## MnSe (rock salt): the pressure at which a target volume per atom is reached

The question is at which pressure the volume per atom of MnSe (rock salt) reaches 18.90 Å³, within 0.09 Å³. It is answered by PBE calculations in GPAW. The runs are restricted to 0, 2, 4 and 6 GPa.

At 0 GPa, a value of 19.61 Å³ is found in the first run. Because pressure lowers the volume per atom, a value that is too high indicates on which side the next setting should lie. The setting 4 GPa was taken and yielded 18.61 Å³. About 2.8 GPa is obtained as a linear estimate from the last two runs. 2 GPa is the nearest setting available, and 19.08 Å³ is found there. Since no setting lies between 2 GPa and 4 GPa, and neither of their results is within the tolerance of the target, the search stops here. The target of 18.90 Å³ is bracketed by the two results. The closest result is 19.08 Å³, at 2 GPa, and a straight-line estimate gives about 2.8 GPa for 18.90 Å³.